**Finding the biaxial strain in the (111) plane that gives Ba2CaOsO6 (Fm-3m) a chosen density**

Target: a density of 6.545 g/cm³ ± 0.008 g/cm³ for Ba2CaOsO6 (Fm-3m). Setting varied: biaxial strain in the (111) plane. Method: PET-OMat-S, run in UPET 0.3.1. Only the settings 0, +0.75, +1.5 and +2.25 % are available for runs.

Starting at 0 %, the result is 6.600 g/cm³.

The result so far is too high. As stretching a crystal usually lowers its density, the search moves to +0.75 %, which yields 6.545 g/cm³. That is within the tolerance. The search stops here, after two runs.